### Adjustment of biaxial strain in the (100) plane toward a set density for SiGeSn (Cm)

This search sought the biaxial strain in the (100) plane giving SiGeSn (Cm) a density of 4.672 g/cm³, within 0.009 g/cm³. All runs used PBE with GPAW. Runs were possible only at -0.8, 0, +0.8 and +1.6 %.

At 0 %, the first run gave 4.616 g/cm³. The value so far was too low. Since stretching a crystal usually lowers its density, the next run used −0.8 %, which gave 4.674 g/cm³. That met the target of 4.672 g/cm³ within the tolerance, which closed the search. The runs, interpolated, gave about −0.772 % as the setting for exactly 4.672 g/cm³.